Which of the 12 crystals of four elements has a longitudinal speed of sound of 5.55 km/s, to within 0.20 km/s? Calculations with PET-OMAD-S in UPET answer this, taking one candidate at a time. The mean atomic mass of each candidate, known beforehand, is given in the table.

```
candidate           mean atomic mass (u)
K2TaSbO6 (Fm-3m)                   47.69
Ge4Sn2Pb3C (Imm2)                 116.16
MgCdHgTe3 (P3m1)                  120.02
TiTa2MoC2 (P3m1)                   88.29
YAl2InAs4 (P4/mmm)                 69.67
YSc2Al3N6 (P3m1)                   28.65
K2Li2SeS (Imma)                    33.85
Ti3VSi3Ge (Pm)                     43.93
TiTa4NbC6 (Cm)                     78.05
Li2NbSbSe6 (R-3)                   70.24
AlGa2InAs4 (I-42m)                 72.62
Y9Sc2InN12 (C2/m)                  48.87
```

For crystals of four elements, earlier results indicate that the longitudinal speed of sound is mostly lower where the mean atomic mass is higher. The search uses this as a guide.

Starting with MgCdHgTe3, the calculated longitudinal speed of sound is 2.94 km/s. Since the value lies below the target, TiTa4NbC6 is chosen for its lower mean atomic mass of 78.05 u. It yields 6.44 km/s. A straight line through the last two results puts the target at a mean atomic mass of about 88.72 u. Of the crystals left, TiTa2MoC2 comes nearest, with 88.29 u, and gives 5.43 km/s. With this result the crystal matches the target of 5.55 km/s within the tolerance, and the search stops.